To pin down the biaxial strain in the (0001) plane at which AlGa3O6 (R3) had a band gap of 3.2 eV, within 0.1 eV, a series of PBE runs was made in Quantum ESPRESSO 7.5. Only a fixed set of settings was available for the simulations: -1, 0, +1 and +2 %.

Starting at +1 %, the calculation returned 2.9 eV.

That was too low, and a single run could not show which way to go, so a second run followed at -1 %. It gave 3.2 eV.

The value was within the tolerance of the target, which ended the search after two runs.